This section shows how to search a set of 8 crystals of space group C2 for a minimum direct gap of 4.930 eV, within 0.200 eV. The minimum direct gap of each candidate is calculated in turn with PBE in CP2K. Before we begin, it is helpful to see the formation energy of each candidate. The values in the table come from earlier calculations.

\begin{tabular}{lr}
\hline
candidate & formation energy (eV/atom) \\
\hline
Hf2SiGeO8 & -2.7474 \\
LuYSi2O7 & -3.1684 \\
Li2Al2TeSe3 & -0.9953 \\
Pb6Te3Se2S & -0.4636 \\
SiGe2SnO8 & -1.6910 \\
Na2TaNbO6 & -2.5690 \\
MgHfSi2O7 & -2.9722 \\
Zn2Sn2AsP3 & -0.1981 \\
\hline
\end{tabular}

Among crystals of space group C2, a higher formation energy has mostly gone together with a smaller minimum direct gap in earlier results. This helps us decide which candidate to try next. The first candidate is Zn2Sn2AsP3, with a calculated minimum direct gap of 0.404 eV. Because this is too low, the next run is for MgHfSi2O7, a crystal with a lower formation energy (-2.9722 eV/atom). It yields 4.951 eV. This crystal meets the target within the tolerance, which concludes the search.